Formation energy across crystals that contain titanium: looking for a match to the target

Which of 13 crystals that contain titanium has a formation energy of -2.3765 eV/atom, within 0.0900 eV/atom? The formation energy was calculated with PBE in GPAW 26.7.0, one candidate at a time.

Below, each candidate is listed with its volume per atom as found in earlier calculations.

```json
[
  {"candidate": "TiN", "structure": "rock salt", "volume per atom (Å³)": 9.6},
  {"candidate": "TiWO4", "structure": "Cmmm", "volume per atom (Å³)": 11.1},
  {"candidate": "TiNb7", "structure": "P2/m", "volume per atom (Å³)": 17.9},
  {"candidate": "Ti2VMoSi4", "structure": "Pmm2", "volume per atom (Å³)": 14.5},
  {"candidate": "Ti2Pt2SiGe", "structure": "P-4m2", "volume per atom (Å³)": 17.5},
  {"candidate": "Hf2Ti3NbC6", "structure": "C2/m", "volume per atom (Å³)": 11.2},
  {"candidate": "MgTi2CoO6", "structure": "R3", "volume per atom (Å³)": 10.5},
  {"candidate": "HfTi2TaN4", "structure": "P3m1", "volume per atom (Å³)": 10.5},
  {"candidate": "TiMo", "structure": "CsCl type", "volume per atom (Å³)": 15.9},
  {"candidate": "Zr2TiAl", "structure": "R-3m", "volume per atom (Å³)": 19.9},
  {"candidate": "ZrTiGe2", "structure": "Amm2", "volume per atom (Å³)": 17.8},
  {"candidate": "HfTiPb2O6", "structure": "Imm2", "volume per atom (Å³)": 13.8},
  {"candidate": "Ti2TaVSi8", "structure": "C222", "volume per atom (Å³)": 14.0}
]
```

Within crystals that contain titanium, the volume per atom and the formation energy have mostly risen together in earlier results: a larger volume per atom, a higher formation energy. That helps decide where to look.

The search begins with Ti2Pt2SiGe, which gives -0.8898 eV/atom. Since the value is too high, the next candidate should have a smaller volume per atom. That is TiWO4, at 11.1 Å³, and it yields -2.3942 eV/atom. So this is the crystal we were after, and no further candidates need checking.